We search for the share of P replaced by N that brings the lattice parameter a of Ga2AsP (P3m1) to 3.841 Å, with a tolerance of 0.020 Å. Each run uses PET-OMat-S in UPET 0.3.1. Only the settings 0, 33.3, 66.7 and 100 % are available for runs.

The first run, at 100 %, gives 3.627 Å. The first result, taken at an end of the range, was too low. This leaves only one direction open. Running with 66.7 % gives 3.735 Å. A straight line through the last two points hits the target at about 34 %. At 33.3 %, the closest available, we obtain 3.850 Å. The result lies within the tolerance, and the target of 3.841 Å is met after three runs.